To find the thickness of a film with (010) faces at which CuAgS (Cmcm) has a minimum direct gap of 1.111 eV within 0.040 eV, runs at several settings are calculated with LAK in VASP 6.6.1. All structures used here had previously been relaxed with PBE. Calculations are available only at 3.4, 6.8, 10.3 and 13.7 Å.

Starting at 13.7 Å, the result is 0.993 eV. At the first setting, which lies at the edge of the range, the value was too low. The search continues on the only side left, with 6.8 Å, and the result is 1.562 eV.

The target lies between the results at 6.8 Å and 13.7 Å, so the next run is at 10.3 Å, between the two. It gives 1.135 eV. This meets the target of 1.111 eV within the tolerance, which ends the search.

The following table gives every run mentioned above, listed in the order they were made.

| thickness (Å) | minimum direct gap (eV) |
|---|---|
| 13.7 | 0.993 |
| 6.8 | 1.562 |
| 10.3 | 1.135 |